At which strain along [100] under uniaxial stress does ZrHf2TiO8 (P-42m) reach a uniaxial stress of -3.1 GPa, within 0.5 GPa? This is answered with MACE-MPA-0+D3(BJ) calculations in MACE 0.3.16. Only the settings -1.6, -0.8, +0.8 and +1.6 % are available for calculation.

The first run, at +0.8 %, gives 2.5 GPa. The search has so far given a value that is too high. We used the fact that more stretching needs more tensile stress to choose the next setting. That setting is -0.8 %. The result is -2.8 GPa. The target is met within the tolerance. The search ends with this run.